The task is to find, among 12 crystals of space group R-3m, a crystal whose density is 7.067 g/cm³ within 0.200 g/cm³. The calculations use LDA in CP2K 2026.2. They are done one candidate at a time.

Each candidate's mean atomic mass is known in advance, as follows:

| candidate | mean atomic mass (u) |
|---|---|
| CoNi4Si10 | 38.3 |
| BiOF | 81.3 |
| Bi2Te3 | 160.2 |
| Ge2Pb3Te5 | 140.5 |
| Ni3Pb2O2 | 88.9 |
| ZnPbSe2 | 107.6 |
| NaScSe2 | 56.5 |
| CuBiF4 | 58.1 |
| Sc6GaN7 | 31.3 |
| Ti2CN | 30.4 |
| MgAl2Se2S2 | 42.9 |
| CuBiS2 | 84.2 |

For crystals of space group R-3m, mean atomic mass and density tend to rise together. A higher mean atomic mass mostly means a higher density. This trend steers the search. We start with CuBiS2. The result is 7.438 g/cm³. We are above the target. We pick a crystal with a lower mean atomic mass. That is CuBiF4, with 58.1 u, and it gives 7.192 g/cm³. This is the crystal we wanted. No further candidates are needed.